### A search over crystals that contain boron for a given effective electron mass

Which of these 13 crystals that contain boron has an effective electron mass of 0.411 mₑ, within 0.007 mₑ? To find out, I calculate the effective electron mass for one candidate at a time with PBEsol in SIESTA. I should mention that the geometries were relaxed with r2SCAN before these calculations were done.

From earlier calculations, the band gap of each candidate is already known. Here they are:

```
candidate         band gap (eV)
B3AsO6 (C2)                 4.5
Ga3B2P5 (R3m)               0.5
Ba2HgB2O6 (R-3m)            1.8
NaCdBO3 (C2/c)              2.0
Sr2HgB2O6 (R-3m)            1.6
Ca2HgB2O6 (R-3m)            1.4
Al3BN4 (Cm)                 3.5
K2InBO4 (F-43m)             2.0
Al2BN3 (P6_3mc)             4.3
B5Sb3As2 (Imm2)             0.7
AlGa3B2N6 (Cm)              2.9
Sc2In2BN5 (R3m)             0.8
NaCaBO3 (C2/c)              3.2
```

Among crystals that contain boron, a larger band gap has mostly gone with a larger effective electron mass in earlier results. That helped decide which candidate to try.

First came Ca2HgB2O6. Its effective electron mass came out at 0.360 mₑ. Since the result is below the target, I moved to a larger band gap and took Sr2HgB2O6 (1.6 eV), which gave 0.383 mₑ. The result lies below the target. The next candidate was Ba2HgB2O6, with a larger band gap of 1.8 eV, and it gave 0.406 mₑ. That matches the target of 0.411 mₑ within the tolerance, so this is the crystal I was looking for. It took three runs to find it.